## Identification of a crystal with a prescribed band gap among crystals that contain hafnium

To identify which of 14 crystals that contain hafnium reaches a band gap of 3.807 eV within 0.200 eV, the band gap is calculated candidate by candidate with PBEsol as implemented in CP2K. The calculations were carried out on structures that had already been relaxed with PBE. Known values of the mean atomic mass for the candidates are collected in the following table.

```
candidate	structure	mean atomic mass (u)
Sr2HfTaO6	P4/mcc	63
BaSrHfTaO6	F-43m	68
HfGeO4	I4_1md	53
HfSe2	fluorite	112
Ba2HfTiO6	Pmm2	60
HfSi2GeO8	Pm	36
ZrHfGe2O8	I-4	45
Sr2HfRuO6	I4/m	55
BaSrHfNbO6	F-43m	59
Sr2ZrHfO6	P4/mbm	54
ZrHfS4	Pc	66
HfSiO4	C2	45
Sr2HfTiO6	P4/mcc	50
Hf2TiN3	I4/mmm	74
```

For crystals that contain hafnium, it is known from earlier results that the band gap is mostly smaller where the mean atomic mass is higher. This relation served as a guide in the search. The search is begun with Ba2HfTiO6, giving 2.291 eV. The value is too low, and ZrHfGe2O8, having a lower mean atomic mass of 45 u, is therefore examined. It gives 3.807 eV. This crystal is therefore the one that was sought, and the search was concluded after two runs.